Among 11 boron-doped crystals that contain carbon, which one has a substitution energy of 2.2 eV (within 0.1 eV)? We compute candidates singly with PBEsol in GPAW.

Earlier calculations give the distance to the site's neighbours of each candidate, as the following table lists.

```
candidate,crystal structure,defect,mean distance to neighbours (Å)
Si4Ge3C,P-43m,"B-doped, cell of 32 atoms",2.0314
TiSiC2,P3m1,"B-doped, cell of 36 atoms",1.7602
Si3Ge2C,I-4m2,"B-doped, cell of 30 atoms",2.1299
Si2GeC,Pmm2,"B-doped, cell of 32 atoms",2.0391
Ge3C,P-4m2,"B-doped, cell of 32 atoms",2.1103
SiC,wurtzite,"B-doped, −0.75% biaxial strain in the (0001) plane, cell of 36 atoms",1.7404
TaNbC,P3m1,"B-doped, cell of 27 atoms",2.2116
GeC,rock salt,"B-doped, cell of 32 atoms",2.2232
ZrSiC2,R3m,"B-doped, +3.6% biaxial strain in the (0001) plane, cell of 28 atoms",1.9744
Hf2Si3C5,P3m1,"B-doped, cell of 30 atoms",2.0424
Si3Sn2C5,R3m,"B-doped, cell of 30 atoms",1.8036
```

Earlier results on boron-doped crystals that contain carbon guide the search. In that group, crystals whose distance to the site's neighbours is larger mostly have a lower substitution energy. We start with B-doped Hf2Si3C5, which gives 1.4 eV. Too low, so we turn to a smaller distance to the site's neighbours and pick B-doped ZrSiC2 (1.9744 Å). The result is 2.2 eV. That matches the target 2.2 eV within the tolerance, and the search stops at this crystal after two runs.